The aim is to identify which of 8 crystals of space group Pm has a bulk modulus of 50.4 GPa, to within 1.0 GPa. The bulk modulus is calculated with Stillinger-Weber in LAMMPS 22 Jul 2025, one candidate at a time. For each candidate, the mean nearest-neighbour distance has been determined in previous calculations, as summarised in the table below.

| candidate | mean nearest-neighbour distance (Å) |
|---|---|
| Zn2Hg4Te3Se3 | 2.6008 |
| Zn7HgS8 | 2.3502 |
| Hg4TeSe2S | 2.6041 |
| Zn5CdHg2S8 | 2.3758 |
| Zn5CdHg2Te8 | 2.6664 |
| Zn5CdHg2Se8 | 2.4815 |
| Zn2CdHgSeS3 | 2.4223 |
| ZnCd2HgSe4 | 2.5420 |

Among crystals of space group Pm, a larger mean nearest-neighbour distance has generally been found to accompany a lower bulk modulus in earlier results. The selection of candidates is guided accordingly. Starting with Zn5CdHg2S8, the calculated bulk modulus is 84.9 GPa. To lower the result, a candidate with a larger mean nearest-neighbour distance is selected, namely Zn5CdHg2Te8 (2.6664 Å). It yields 50.4 GPa. This crystal is therefore the one that was sought, and the search ends after two runs.